Strain along [0001] under uniaxial stress as a control on the mean nearest-neighbour distance of CaBe2As2 (P-3m1)

The study seeks the strain along [0001] under uniaxial stress at which CaBe2As2 (P-3m1) has a mean nearest-neighbour distance of 2.4388 Å, within 0.0004 Å. We run PBEsol in GPAW 26.7.0 to find it. Runs are available at -2, -1, 0, +1 and +2 % and at no other setting.

We start at +2 % and obtain 2.4402 Å.

With the value too high, the study turns to the side that the physics favours, because stretching a crystal usually moves its atoms apart. It runs +1 % and obtains 2.4390 Å. This falls inside the tolerance, and no further run is needed.